Which pressure gives CoSi2 (fluorite) the maximum zone-centre phonon frequency without LO shift we want?

I want the maximum zone-centre phonon frequency without LO shift of CoSi2 (fluorite) to come to 365.0 cm⁻¹, within 2.0 cm⁻¹, and I search for the pressure that achieves this with LDA calculations in CP2K. Runs are available at 0, 5, 10 and 15 GPa and at no other setting.

I begin with 0 GPa, which yields 347.6 cm⁻¹.

Because the first setting was already the last one available in its direction, a value that is too low leaves me with one side to search. I pick 5 GPa and obtain 363.9 cm⁻¹.

Close enough: the search finishes here, after two runs in total.